For YAl4GaN6 (Cm), the biaxial strain in the (100) plane is sought at which the density comes to 3.924 g/cm³, within 0.009 g/cm³. Each run is a calculation with MACE-MPA-0 in MACE. The set of settings at which calculations were possible is limited to 0, +1.5, +3 and +4.5 %.

At +1.5 %, the initial run yields 3.984 g/cm³. Given that the present result is too high, and given that stretching a crystal usually lowers its density, the appropriate next setting is +4.5 %. It gives 3.873 g/cm³. A straight line through the preceding two runs meets the target at approximately +3.1 %. Since +3 % is the nearest setting available, the calculation is made there, giving 3.923 g/cm³. The result is therefore within the tolerance, and the search concludes.